Problem: which of 11 crystals of space group Fmmm has a shear modulus of 77.2 GPa within 3.0 GPa? The shear modulus is calculated one candidate at a time with MACE-MPA-0 in MACE.

The table lists the volume per atom of each candidate as obtained in earlier calculations.

```
candidate,volume per atom (Å³)
Ta2Al9W,14.96
CoMo2,13.93
PdPt3S4,19.16
Al2Co3Cu3,11.67
FeCo7,11.08
CsSnPbCl5,33.40
Al2Co3Ag3,14.29
Al2Co3Au3,14.30
Ta4V,17.40
TiTa2Al9,15.36
Mn2Fe3,11.18
```

Among crystals of space group Fmmm, a larger volume per atom has in earlier results mostly gone with a lower shear modulus. The choice of candidates follows this rule.

1. Calculation begins with FeCo7, which gives 80.4 GPa.
2. The result exceeds the target. The next candidate has a larger volume per atom: Al2Co3Cu3 (11.67 Å³), giving 66.9 GPa.
3. Since the value lies below the target, Mn2Fe3 is chosen for its smaller volume per atom of 11.18 Å³. It yields 77.0 GPa.

This crystal is the one sought, and the search ends after three runs.